### Selection of a crystal with a given surface energy from films that contain indium

The question is which of 9 films that contain indium has a surface energy equal to 0.508 J/m² to within 0.050 J/m². Candidates are calculated one after another with PBE, using Quantum ESPRESSO 7.5.

For each candidate, the mean nearest-neighbour distance from earlier calculations is as follows.

| candidate | crystal structure | film | mean nearest-neighbour distance (Å) |
|---|---|---|---|
| InP(11-20) | wurtzite | 8.4 Å | 2.5446 |
| In2O3(10-11) | R-3c | 6.9 Å | 2.1272 |
| InAlN2(11-20) | P3m1 | 10.0 Å | 1.9334 |
| InAg3(100) | I4/mmm | 8.4 Å | 2.9285 |
| Al2GaInN4(100) | I-4 | 6.9 Å | 1.8748 |
| YSc2In2N5(100) | C2/m | 9.5 Å | 2.1924 |
| Ti4InSbC2(11-20) | P-6m2 | 6.4 Å | 2.2544 |
| InN(110) | zinc blende | 5.4 Å | 2.1055 |
| Al2In3P5(11-20) | R3m | 6.1 Å | 2.4354 |

In earlier results for films that contain indium, crystals with a larger mean nearest-neighbour distance mostly had a lower surface energy, and this is used to direct the search. For Al2GaInN4(100), the first crystal calculated, the surface energy comes out as 2.446 J/m². The value is too high. InP(11-20), with its larger mean nearest-neighbour distance of 2.5446 Å, is calculated next and yields 0.508 J/m². The search is complete: the crystal sought has been identified after two runs.